Which of the sheets that contain bromine has the wanted ionisation energy

The question is which of the 8 sheets that contain bromine reaches an ionisation energy of 6.1 eV within 0.1 eV. Each candidate gets its own calculation with LDA in SIESTA.

Earlier calculations give the band gap for each candidate. They are listed below.

| candidate | form | band gap (eV) |
|---|---|---|
| Zn3NiBr8 | single layer | 0.686 |
| HfBrN | 3 layers | 1.740 |
| LiBrO4 | single layer | 3.066 |
| ZnGeBr6 | single layer | 1.274 |
| ZrBrN | single layer | 1.698 |
| MoTe4Br | single layer | 0.864 |
| PbBrF | single layer | 2.849 |
| Zn3CdBr8 | single layer | 3.561 |

Earlier results on sheets that contain bromine give a trend. Where the band gap is larger, the ionisation energy is mostly higher. The choice of candidate follows it.

The first candidate is LiBrO4. Its ionisation energy comes out at 8.4 eV. That is too high. The next candidate has a smaller band gap. It is Zn3NiBr8, at 0.686 eV, and it gives 6.1 eV. This crystal matches the target. The search ends after two runs.